The question addressed here is at which biaxial strain in the (0001) plane the maximum atomic spin moment of MnFeCo3Ni3 (R-3m) reaches 2.725 μB, within 0.005 μB, and calculations with GPAW at the PBEsol level are used to answer it. Only the settings -0.8, 0, +0.8 and +1.6 % are accessible to the calculations, which restricts the comparison to these points.

The opening run is made at +1.6 % and returns 2.753 μB.
A value that is too high at the very end of the range leaves only the settings on one side to be tried, and the search accordingly moved to 0 %, where the result was 2.697 μB.
A straight line through the last two runs reaches the target at about +0.80 %, and the nearest available setting, +0.8 %, gives 2.728 μB.
Since this meets the target of 2.725 μB within the tolerance, the search ended here, having required three runs in all.